Longitudinal speed of sound of Ge (diamond) as a function of share of Ge replaced by Si

The task is to determine the share of Ge replaced by Si at which the longitudinal speed of sound of Ge (diamond) reaches 4.95 km/s, within 0.20 km/s. This is addressed by calculations with PBEsol in GPAW 26.7.0. Only the following settings can be evaluated: 0, 37.5, 50, 87.5 and 100 %.

The starting point is 37.5 %. The result there is 5.95 km/s.

The result lies above the target. To establish the direction, a second run is carried out at 87.5 %, which yields 7.89 km/s.

The linear estimate based on the last two runs is approximately 12 %. The closest setting that can be used is 0 %, and it yields 5.00 km/s.

This satisfies the tolerance, and the search is concluded.